## Finding the pressure that gives MgPbTeSe (P3m1) a chosen lattice parameter a

This entry seeks the pressure at which MgPbTeSe (P3m1) has a lattice parameter a of 4.15 Å. A deviation of 0.01 Å is accepted. The runs use WC in GPAW 26.7.0. Only the settings 0, 1.5, 3 and 4.5 GPa are available for runs.

At 0 GPa the result is 4.29 Å. It is known that pressure usually shortens the lattice parameters. The value reached so far is too high. The next run therefore uses 1.5 GPa. Its result is 4.22 Å. A straight line through the two latest points reaches the target at roughly 3.0 GPa. The setting 3 GPa comes closest. The run there gives 4.15 Å. This value counts as a match for the target of 4.15 Å. The search ends here.

All runs described above appear in the following table. They are given in the order of execution.

<table>
<tr><th>pressure (GPa)</th><th>a (Å)</th></tr>
<tr><td>0</td><td>4.29</td></tr>
<tr><td>1.5</td><td>4.22</td></tr>
<tr><td>3</td><td>4.15</td></tr>
</table>